A Debye temperature of 448.43 K, to within 10.00 K, is wanted from among 10 crystals that contain molybdenum. The Debye temperature is worked out in the unnamed plane-wave code with HSE06, one crystal at a time. The mean nearest-neighbour distance of every candidate is already known from earlier calculations. The values are these.

```json
[
  {"candidate": "NbMoSi4", "structure": "P4/mmm", "mean nearest-neighbour distance (Å)": 2.615},
  {"candidate": "AlRu3Mo2", "structure": "P4/mmm", "mean nearest-neighbour distance (Å)": 2.614},
  {"candidate": "NbVMo2", "structure": "F-43m", "mean nearest-neighbour distance (Å)": 2.707},
  {"candidate": "V2FeMo", "structure": "Heusler", "mean nearest-neighbour distance (Å)": 2.546},
  {"candidate": "NbMo3", "structure": "Fm-3m", "mean nearest-neighbour distance (Å)": 2.742},
  {"candidate": "HfMoSi", "structure": "P-62m", "mean nearest-neighbour distance (Å)": 2.618},
  {"candidate": "V3MoN4", "structure": "P-6m2", "mean nearest-neighbour distance (Å)": 2.063},
  {"candidate": "TaMo7", "structure": "P4/mmm", "mean nearest-neighbour distance (Å)": 2.724},
  {"candidate": "AlCu2Mo", "structure": "P4/mmm", "mean nearest-neighbour distance (Å)": 2.561},
  {"candidate": "NiMo3", "structure": "Pm-3n", "mean nearest-neighbour distance (Å)": 2.488}
]
```

For crystals that contain molybdenum, earlier results link a larger mean nearest-neighbour distance with a lower Debye temperature in most cases. That trend steers the choice of candidate.

Starting with NbMoSi4, the result is 737.73 K.

Since the value is too high, TaMo7 is chosen for its larger mean nearest-neighbour distance of 2.724 Å. Its result is 457.29 K.

The crystal matches the target of 448.43 K, so no further crystals need checking.